Search among crystals of four elements for a target formation energy

The aim was to find, among 12 crystals of four elements, one whose formation energy is -3.11 eV/atom to within 0.10 eV/atom. I used PBEsol in Quantum ESPRESSO and calculated one candidate at a time.

For each candidate, the mean nearest-neighbour distance is already known from earlier calculations. I collect these values in the following table.

<table>
<tr><th>candidate</th><th>structure</th><th>mean nearest-neighbour distance (Å)</th></tr>
<tr><td>TiCoCu2Se4</td><td>I-42m</td><td>2.357</td></tr>
<tr><td>GaInSbP</td><td>Pmm2</td><td>2.517</td></tr>
<tr><td>La2HfCoO6</td><td>P4/mmm</td><td>2.081</td></tr>
<tr><td>SnPb4Te3S2</td><td>R-3m</td><td>3.069</td></tr>
<tr><td>ZrTiSiGe</td><td>P2_1/m</td><td>2.558</td></tr>
<tr><td>Hf3Nb3CN5</td><td>P4mm</td><td>2.196</td></tr>
<tr><td>Y2MoGeS8</td><td>I-4m2</td><td>2.295</td></tr>
<tr><td>BaTaSbO6</td><td>F-43m</td><td>2.076</td></tr>
<tr><td>LiLaTi2O6</td><td>I-42m</td><td>2.038</td></tr>
<tr><td>Hf2TaC2N</td><td>P-3m1</td><td>2.250</td></tr>
<tr><td>TaCoIrRu</td><td>Pmmm</td><td>2.663</td></tr>
<tr><td>NaZnHBr2</td><td>Pmmm</td><td>2.400</td></tr>
</table>

Among crystals of four elements, earlier results show that those with a larger mean nearest-neighbour distance mostly have a higher formation energy. I used this to guide the choice.

My first calculation was for La2HfCoO6. The result is -2.90 eV/atom. Too high, so I looked for a smaller mean nearest-neighbour distance and took LiLaTi2O6 (2.038 Å). The result is -3.12 eV/atom. This crystal is the one I was looking for.